The biaxial strain in the (0001) plane at which the band gap of MoS2 (P6_3/mmc) reaches 0.37 eV, within 0.02 eV, is sought here by calculations with LDA in ABINIT. The geometries used here had been obtained beforehand by relaxation with PBE+D3(BJ). The settings considered here are restricted to 0, +1.2, +2.4 and +3.6 %.

At 0 %, a value of 0.70 eV is obtained.

The first calculation used the setting at one end of the range and gave a value above the target. The search was accordingly restricted to the remaining side, where +1.2 % yielded 0.67 eV.

Since the target was approached but not reached, the setting is moved further, to +2.4 %, resulting in 0.57 eV.

The change was in the correct direction but insufficient. A run further on, at +3.6 %, yields 0.37 eV.

With this value, the target of 0.37 eV is met within the tolerance, so the search was ended after four runs.